## Target density of AlGaAsP (R3m): determination of the share of Ga replaced by In

Target: a density of 3.920 g/cm³ for AlGaAsP (R3m), within 0.020 g/cm³, set by share of Ga replaced by In. Runs use PBEsol in the unnamed code. Settings other than 0, 33.3, 66.7 and 100 % are not available.

At 100 %, the first result is 4.274 g/cm³. Since the first run, at an extreme setting, came out too high, only the settings on one side remain. Setting 33.3 % follows and gives 4.055 g/cm³. The change went the right way but not far enough. At 0 %, further on, the result is 3.916 g/cm³. This meets the target within the tolerance, and no further runs are needed.